So we have 13 crystals of space group Cm to pick from. Target mean nearest-neighbour distance: 2.06 Å, tolerance 0.03 Å. Calculations are PBE in VASP 6.6.1, one crystal at a time. We don't have to calculate the mean atomic mass. It's already known for every candidate:

| candidate | mean atomic mass (u) |
|---|---|
| Si5SnC4 | 30.72 |
| CaZnO2 | 34.36 |
| Ag2As2Te2SeS3 | 79.59 |
| AlGa2InAs4 | 72.62 |
| GaIn4As2P3 | 77.18 |
| Si2GeC5 | 23.61 |
| LuNb2AlO8 | 42.98 |
| Zn4B3SbO10 | 31.98 |
| TiTaSiGe | 82.38 |
| HfTi2VO8 | 37.76 |
| Zn6CdHgSe8 | 83.57 |
| Al5Cu2Ag2Rh | 58.07 |
| Ag10P2S8I3Cl | 75.55 |

For crystals of space group Cm, a higher mean atomic mass mostly goes with a larger mean nearest-neighbour distance. That is what earlier results show. So it guides our choice.

For Zn4B3SbO10, the mean nearest-neighbour distance is 1.58 Å. That's our starting point. Too low. So next we want a higher mean atomic mass. That's AlGa2InAs4, at 72.62 u. It gives 2.50 Å. Linear estimate: a mean atomic mass of about 53.18 u. Closest remaining: Al5Cu2Ag2Rh, at 58.07 u. Value: 2.54 Å. With Al5Cu2Ag2Rh we drifted away from the target. So there's more to it than the mean atomic mass. Let's continue. Since the value is too high, we look for a lower mean atomic mass. CaZnO2 has 34.36 u, and its result is 2.05 Å. So this is the crystal we were looking for.